For LaTaPb2O6 (C2/m), the biaxial strain in the (001) plane giving a density of 8.61 g/cm³ within 0.01 g/cm³ is sought by calculation (MACE-MPA-0, MACE 0.3.16). Runs can be set up at -2.4, -1.2, 0, +1.2 and +2.4 %. Intermediate settings are not possible.

At -2.4 % the first run gives 8.84 g/cm³.

Current value: too high. Since stretching a crystal usually lowers its density, the next setting is 0 %. Result: 8.71 g/cm³.

From a linear estimate through the last two points, the target lies at about +1.8 %. The nearest setting available is +2.4 %, which gives 8.61 g/cm³.

That meets the target 8.61 g/cm³ within tolerance. Search stopped after three runs.